**A target density for Ti3Mo3Si2C4 (P3m1) and the biaxial strain in the (0001) plane that yields it**

We vary the biaxial strain in the (0001) plane for Ti3Mo3Si2C4 (P3m1). The goal is a density of 6.30 g/cm³, within 0.01 g/cm³. The calculations use PBEsol in VASP. Only a fixed set of settings is available. These are -0.8, 0, +0.8 and +1.6 %.

At 0 %, the first run gives 6.35 g/cm³. Our value is too high. It is known that stretching a crystal usually lowers its density. This points to +1.6 % as the next setting. With +1.6 %, the value is 6.25 g/cm³. A linear estimate from the last two runs points to about +0.80 %. We take the nearest setting, +0.8 %. The result is 6.30 g/cm³. The value lies within the tolerance. We stop after three runs.